The question addressed here is at which pressure the change in volume per atom of ZnCdO2 (R3m) reaches -1.71 %, within 0.20 %, and it is answered by PBEsol calculations in VASP. Calculations are available only at 2, 4, 6 and 8 GPa, so the answer can be given only in terms of these settings.

The first run, at 4 GPa, gives -3.17 %. Since the result is too low and the direction of change is not yet known, a second run is carried out at 8 GPa, which yields -5.90 %.

A straight line through the last two runs reaches the target at about 1.9 GPa. The nearest available setting is 2 GPa, which gives -1.65 %. This falls within the tolerance around the target of -1.71 %, so the search closes after three runs.